The goal is a band gap of 3.49 eV, within 0.10 eV, found among 10 crystals of space group P31m. The band gap of each candidate is calculated in turn with r2SCAN in the unnamed code. Before the calculations, each structure was relaxed with PBE. The mean atomic mass of each candidate is known in advance and listed here.

| candidate | mean atomic mass (u) |
|---|---|
| Cd6TeSe2S3 | 88 |
| PtSn2 | 144 |
| Al5InN6 | 28 |
| Zr3HfNb2C3N3 | 60 |
| AlB5N6 | 14 |
| PtBi2 | 204 |
| AlGa5N6 | 38 |
| AlB2Sb3P6 | 50 |
| Ga6Sb3AsP2 | 77 |
| Al5GaP6 | 33 |

We can use a trend seen before in crystals of space group P31m: a higher mean atomic mass mostly comes with a smaller band gap. It points to the next candidate. Candidate one is PtBi2, which gives 0.00 eV. The value falls short, so we pick Cd6TeSe2S3, with a lower mean atomic mass of 88 u. Its result is 0.96 eV. The result is too low. We move to AlB5N6, whose mean atomic mass is lower at 14 u, and get 5.73 eV. The linear estimate is a mean atomic mass of about 49 u. AlB2Sb3P6, whose mean atomic mass is 50 u, comes nearest and gives 0.00 eV. By a linear estimate, the target needs a mean atomic mass of about 28 u. Among the remaining crystals, Al5InN6 is closest at 28 u. Its result is 3.43 eV. That matches 3.49 eV within the tolerance, so this is our crystal.